The question here is which of 8 crystals of space group Pm has a Young's modulus of 22 GPa, to within 2 GPa. I calculated the Young's modulus of the candidates one after another with SevenNet-0+D3(BJ), using SevenNet. From earlier calculations, I compiled the volume per atom of all candidates, as listed below.

```
candidate    volume per atom (Å³)
Ga8As3P5                    21.10
W4Te3S5                     20.21
Al4SnPbO8                   14.22
Ga3In5Se5S3                 26.72
HfSnSe2S2                   23.04
AlGaBP3                     16.93
Bi4S4ICl3                   26.40
Sb4SeS3I4                   29.53
```

Within crystals of space group Pm, earlier calculations show that the Young's modulus mostly moves against the volume per atom, such that a larger volume per atom means a lower Young's modulus. The search followed this trend.

The search opened with Ga8As3P5, which yielded 78 GPa. Since the result is above the target, the next candidate was Sb4SeS3I4, with a larger volume per atom of 29.53 Å³. This gave 23 GPa. The crystal thus meets the criterion, and the search was complete after two runs.